Which of 12 crystals that contain oxygen has a maximum zone-centre phonon frequency without LO shift of 843 cm⁻¹, within 30 cm⁻¹, was determined by calculating the maximum zone-centre phonon frequency without LO shift of the candidates one by one with PBEsol in the unnamed code.

For each candidate, the mean nearest-neighbour distance obtained in earlier calculations is summarized in the table below.

<table>
<tr><th>candidate</th><th>structure</th><th>mean nearest-neighbour distance (Å)</th></tr>
<tr><td>NbPbO3</td><td>cubic perovskite</td><td>2.19</td></tr>
<tr><td>SiCO4</td><td>P2</td><td>1.44</td></tr>
<tr><td>Si3CO8</td><td>R3m</td><td>1.50</td></tr>
<tr><td>SrPtS2O</td><td>Cmcm</td><td>2.37</td></tr>
<tr><td>LaSO</td><td>Cmce</td><td>2.28</td></tr>
<tr><td>CaHgSO</td><td>P6_3mc</td><td>2.29</td></tr>
<tr><td>La4Y2O9</td><td>R3</td><td>2.33</td></tr>
<tr><td>LuAlO3</td><td>P6_3/mmc</td><td>1.93</td></tr>
<tr><td>BaZr2PbO6</td><td>Pmm2</td><td>2.18</td></tr>
<tr><td>Ba2ZrO4</td><td>I4/mmm</td><td>2.24</td></tr>
<tr><td>In2Pb3O6</td><td>I4/mmm</td><td>2.18</td></tr>
<tr><td>In2Ge2O7</td><td>C2/m</td><td>1.82</td></tr>
</table>

Candidates were selected with the help of earlier results for crystals that contain oxygen, which show that a larger mean nearest-neighbour distance mostly coincides with a lower maximum zone-centre phonon frequency without LO shift.

The search was started with SrPtS2O, giving 544 cm⁻¹. The value being below the target, the next candidate was LuAlO3, which has a smaller mean nearest-neighbour distance (1.93 Å). It gave 826 cm⁻¹. Since this result lies within the tolerance, the search was concluded with this crystal.